### Screening crystals that contain magnesium for a given elastic constant C13

The question is which of 11 crystals that contain magnesium reaches an elastic constant C13 of 95.2 GPa, with a tolerance of 3.0 GPa. MACE-MPA-0 calculations in MACE 0.3.16 test one candidate at a time.

From earlier calculations, the formation energy of every candidate is already known.

```
candidate,structure,formation energy (eV/atom)
Mg4CdO5,I4/m,-2.438
MgHfAl2O6,P-3m1,-3.094
BaMg2Sb2,P-3m1,-0.768
MgGeAs2,I-42d,-0.266
MgHgSn2As4,I-4,-0.142
Mg5ZnSe6,P4/mmm,-1.108
MgCuO2,P3m1,-1.664
MgZn2GeO4,P3m1,-1.674
CaMgS2,R-3m,-1.775
MgWN2,P6_3/mmc,-0.747
Ca2MgGe2Pb,P-4m2,-0.251
```

Within crystals that contain magnesium, formation energy and elastic constant C13 mostly move in opposite directions in earlier results, with a higher formation energy giving a lower elastic constant C13. This guides which candidate comes next. The first calculation, for MgHgSn2As4, gives 40.4 GPa. The result is too low. Next is MgCuO2, whose formation energy is lower at -1.664 eV/atom, and it gives 95.0 GPa. The answer is MgCuO2, with 95.0 GPa, after two runs.